Finding the biaxial strain in the (010) plane that gives HfAl2PbO6 (Imm2) the wanted minimum direct gap

This page tracks a search: what biaxial strain in the (010) plane brings the minimum direct gap of HfAl2PbO6 (Imm2) to 3.36 eV, to within 0.01 eV? The calculations use PBE in GPAW 26.7.0. We can run the calculations only at -3, -2, -1 and 0 %.

We begin with -3 %, which gives 3.54 eV. Our first run sits at an extreme setting, and its value comes out too high. Only settings on one side remain, so we try -2 % next, which gives 3.48 eV. A straight line through the last two points meets the target at roughly 0.0 %. At 0 %, the nearest setting, we get 3.36 eV. The result falls within the tolerance, and we stop after three runs.